**Finding the strain along [1-100] under uniaxial stress that gives TaMoTe3S (P3m1) the wanted mean nearest-neighbour distance**

At what strain along [1-100] under uniaxial stress does TaMoTe3S (P3m1) reach a mean nearest-neighbour distance of 2.6551 Å, within 0.0010 Å? To find out, I run calculations with optB88-vdW in CP2K 2026.2. Runs are possible only at the following settings: -3.6, -2.4, -1.2 and 0 %.

The first run, at 0 %, gives 2.6839 Å. The value so far is too high. Since stretching a crystal usually moves its atoms apart, the next run moves to -2.4 %, which gives 2.6644 Å.

The straight line through the two latest points crosses the target at roughly -3.5 %. At -3.6 %, the nearest setting, the value is 2.6550 Å. That is close enough to the target of 2.6551 Å, and the search stops after three runs.

The runs described so far are listed below in the order in which they were done.

```json
[
  {"strain (%)": 0, "mean nearest-neighbour distance (Å)": 2.6839},
  {"strain (%)": -2.4, "mean nearest-neighbour distance (Å)": 2.6644},
  {"strain (%)": -3.6, "mean nearest-neighbour distance (Å)": 2.6550}
]
```